The task is to find the biaxial strain in the (0001) plane at which CuPt (R-3m) has a basal-plane Drude plasma energy of 7.475 eV, to within 0.030 eV, using calculations with r2SCAN in the unnamed plane-wave code. Only 0, +1, +2 and +3 % are available as settings for the runs, and any answer must be chosen from among them.

Our first run is at 0 %, and it comes out at 8.004 eV. Since the first run already sat at an end of the range and came out too high, the search can only move the other way. +1 % gives 7.854 eV. A straight line through the last two runs reaches the target at about +3.5 %. The nearest available setting is +3 %, and it gives 7.482 eV. The result is within the accepted tolerance, so we can stop.

Taken together, the calculations above make up the following list of runs, given in chronological order.

| strain (%) | basal-plane Drude plasma energy (eV) |
|---|---|
| 0 | 8.004 |
| 1 | 7.854 |
| 3 | 7.482 |